The aim is to find, among 10 crystals that contain aluminium, a crystal whose formation energy is −0.65 eV/atom to within 0.10 eV/atom. The formation energy was computed with PBE in Quantum ESPRESSO, one candidate at a time. The table below gives the volume per atom for each candidate, as obtained in earlier calculations.

\begin{tabular}{lr}
\hline
candidate & volume per atom (Å³) \\
\hline
AlGaSbAs (R3m) & 26.645 \\
Al2GaAs3 (P-3m1) & 19.053 \\
TaAlO4 (Cmmm) & 10.553 \\
ZrAl2PbO6 (R32) & 10.804 \\
LiHf2AlO6 (Pmm2) & 12.908 \\
ScAl3O6 (P-3m1) & 9.915 \\
GaAl3As4 (R3m) & 23.613 \\
TaAl2 (fluorite) & 20.459 \\
AlP (zinc blende) & 20.858 \\
Y2Al2SiGe (Amm2) & 20.077 \\
\hline
\end{tabular}

In earlier results for crystals that contain aluminium, the volume per atom and the formation energy mostly rise together, so that a larger volume per atom goes with a higher formation energy. We use this to pick candidates.

The search begins with GaAl3As4. Its formation energy is −0.45 eV/atom.

The value lies above the target. A crystal with a smaller volume per atom is therefore next: AlP, whose volume per atom is 20.858 Å³. It gives −0.64 eV/atom.

With this result, the crystal is identified after two runs.